Question: at which strain along [100] under uniaxial stress does the density of Zr2TaN3 (I4/mmm) reach 9.55 g/cm³, within 0.01 g/cm³? We answer this with PET-MAD-S 1.6 calculations in UPET. Runs can be done at 0, +1.5, +3 and +4.5 % and nowhere else. Any answer has to come from one of these settings.

The search begins at 0 %, with a result of 9.61 g/cm³. The search stands at a value that is too high. It is known that stretching a crystal usually lowers its density. Following that, the next setting is +3 %. It gives 9.51 g/cm³. A straight line through the last two runs reaches the target at about +1.8 %. The nearest available setting is +1.5 %, which gives 9.56 g/cm³. That is within the tolerance of the target. The search ends here.

Below is a record of each run. The first row is the first run made.

```
strain (%)  density (g/cm³)
0                      9.61
3                      9.51
1.5                    9.56
```